### Searching sheets that contain selenium for a target electron affinity

This page records a search among 9 sheets that contain selenium for an electron affinity of 5.1 eV, with a tolerance of 0.1 eV. Each candidate is calculated in turn with LDA in GPAW 26.7.0. The geometries used here come from an earlier relaxation with r2SCAN+D3(BJ).

We already have the band gaps of all the candidates from earlier work:

| candidate | form | band gap (eV) |
|---|---|---|
| WTeSe | 4 layers | 0.681 |
| ZrHf2Se2S4 | 2 layers | 0.721 |
| PtSnSe2S2 | 3 layers | 0.906 |
| MoTeSe | 3 layers | 0.951 |
| Pt2SnSe4S2 | single layer | 1.613 |
| Bi2TeSe2 | parallel, Se over Te | 0.671 |
| WMoSe4 | single layer | 1.479 |
| ZrSn3Se8 | 2 layers | 0.179 |
| BiSbSe3 | 2 layers | 0.341 |

The choice is guided by earlier results for sheets that contain selenium, in which candidates with a larger band gap mostly have a smaller electron affinity. The first candidate is Pt2SnSe4S2, and its electron affinity comes out as 4.6 eV. The value falls short of the target, which points to a smaller band gap. The next candidate is WMoSe4, with 1.479 eV, giving 4.0 eV. Contrary to the rule of thumb, WMoSe4 takes us further from the target. The band gap evidently does not decide everything, and we carry on. Since the value is too low, a crystal with a smaller band gap comes next. That is ZrHf2Se2S4, at 0.721 eV, and it yields 5.4 eV. From a straight line through the last two results, the band gap we want is about 0.883 eV. The nearest remaining candidate is PtSnSe2S2 (0.906 eV), giving 5.1 eV. That matches the target of 5.1 eV, and the search stops after four runs.